Calculations with LDA, carried out in VASP 6.6.1, were used to determine the pressure at which the band gap of HfTiO4 (I-4m2) equals 2.20 eV within 0.01 eV. Results exist for the settings 0, 5, 10 and 20 GPa only. Intermediate settings were not computed.

A first calculation at 20 GPa gives 2.12 eV. A value that is too low at the outermost setting leaves only one direction open. This was the outcome of the first run, and the search continued with 5 GPa, which gave 2.23 eV. A linear estimate from the last two results places the target near 9.1 GPa. The closest setting, 10 GPa, gives 2.20 eV. This is within the tolerance, and the search ends here.

The following table gives all runs described above, in the order in which they were made.

```
pressure (GPa),band gap (eV)
20,2.12
5,2.23
10,2.20
```